# Share of Bi replaced by Ga as a control on the mean nearest-neighbour distance of Bi3SbTe6 (single layer)

Our target is a mean nearest-neighbour distance of 2.684 Å for Bi3SbTe6 (single layer), within 0.020 Å. We vary the share of Bi replaced by Ga and calculate each setting with PBE in GPAW. We treat the settings as a discrete list: 0, 33.3, 66.7 and 100 %. A run at any value outside this list is not possible.

At 66.7 %, our first run yields 2.787 Å. That is too high, and one run does not show which way to go, so we try 33.3 %. It gives 2.951 Å. We fit a straight line to the last two runs and read off about 88 %. The run at 100 %, nearest to that, gives 2.684 Å. This is within the tolerance, so the search stops here.